The task is to find the biaxial strain in the (001) plane at which the density of Li2AlGaO4 (C2/m) reaches 4.111 g/cm³, within 0.009 g/cm³. PBEsol calculations in CP2K provide the answer. We can run calculations only at 0, +1, +2 and +3 %.

The search begins at +3 %, which gives 4.057 g/cm³. The current result is too low, and stretching a crystal usually lowers its density. The search therefore tries +2 % next and obtains 4.114 g/cm³. This is close enough to 4.111 g/cm³ to meet the tolerance, so no further runs follow. Exactly 4.111 g/cm³ falls at approximately +2.05 % when we interpolate between runs.